## Finding the right biaxial strain in the (001) plane for the density of SiGe (Pm)

To find the biaxial strain in the (001) plane at which SiGe (Pm) has a density of 3.61 g/cm³ (within 0.01 g/cm³), I did a series of GFN1-xTB runs with tblite. We can run at -1, 0, +1 and +2 %, but not at anything in between or beyond those.

I started at +2 %, which gave 3.51 g/cm³. So far the value had come out too low. As stretching a crystal usually lowers its density, the sensible next step was 0 %, and that run gave 3.62 g/cm³. That falls within the tolerance, so no further runs were needed. Exactly 3.61 g/cm³ would, by interpolation between the runs, correspond to about +0.18 %.